Of 10 crystals of space group C2/m, one is sought whose formation energy is -0.58 eV/atom, within 0.06 eV/atom. Runs use revPBE in SIESTA 5.4.2, one candidate after another.

Values of mean nearest-neighbour distance for the candidates come from earlier calculations and are given below.

| candidate | mean nearest-neighbour distance (Å) |
|---|---|
| VNi4Mo | 2.551 |
| Zr5C2N3 | 2.311 |
| ZnFeO2 | 2.141 |
| CdBiS2Br | 2.695 |
| In2SiGeO7 | 1.805 |
| Co2NiRuSi8 | 2.342 |
| V2NiS4 | 2.357 |
| Mg5ZnO6 | 2.150 |
| Sn5Te4Se | 3.164 |
| Sr2HfTiN4 | 2.306 |

Among crystals of space group C2/m, a larger mean nearest-neighbour distance has mostly gone with a higher formation energy in earlier results. The search uses this as a guide, within crystals of space group C2/m. Starting with Mg5ZnO6, the result is -2.38 eV/atom. The result falls short. Choosing a larger mean nearest-neighbour distance leads to Sn5Te4Se (3.164 Å), which gives -0.34 eV/atom. That is too high, so next comes a crystal with a smaller mean nearest-neighbour distance: CdBiS2Br, at 2.695 Å. It gives -0.60 eV/atom. This is the crystal that was looked for, so the search ends here.